## Selecting one of the crystals of space group P-4m2 by its Debye temperature

We search 10 crystals of space group P-4m2 for a Debye temperature of 420 K within 10 K. The Debye temperature of each candidate is calculated separately with PBEsol in GPAW. The table below gives the mean nearest-neighbour distance of each candidate. All values come from earlier calculations.

```
candidate   mean nearest-neighbour distance (Å)
B2SbAs                                   2.1373
LiIn3P2Te2                               2.6123
Co2NCl                                   1.9211
Si7Ge                                    2.3629
GaTlSb2                                  2.7185
Ge3Pb                                    2.5572
Mg3HgS4                                  2.4590
AlIn5P6                                  2.5008
Si7Ge8Sn                                 2.4243
Si3Sn                                    2.4335
```

Among crystals of space group P-4m2, a larger mean nearest-neighbour distance mostly goes with a lower Debye temperature. This is known from earlier results. We use it to choose the next candidate.

For GaTlSb2, the first candidate, the Debye temperature is 183 K.

The result is below the target. A smaller mean nearest-neighbour distance is chosen next: Si7Ge, with 2.3629 Å, which gives 565 K.

A linear estimate from the last two results places the target near a mean nearest-neighbour distance of 2.4979 Å. The closest remaining candidate is AlIn5P6, at 2.5008 Å, which gives 318 K.

A linear estimate gives a mean nearest-neighbour distance of about 2.4439 Å. Among the remaining candidates, Si3Sn comes closest at 2.4335 Å. It gives 416 K.

The result agrees with the target of 420 K within the tolerance. This crystal is the one looked for.